For PtTe (R-3m), I searched for the biaxial strain in the (0001) plane that brings the volume per atom to 22.14 Å³ ± 0.02 Å³. All runs used LDA in SIESTA. I can only run calculations at the following settings: -1, 0, +1 and +2 %.

Starting point: 0 %, result 22.26 Å³. At this point the result is too high. I know that stretching a crystal usually gives it more volume, so the next setting to try is −1 %. It gave 22.13 Å³. The result lies within the tolerance of the target, so no further runs are needed. By interpolation between the runs, the value would equal 22.14 Å³ at about −0.92 %.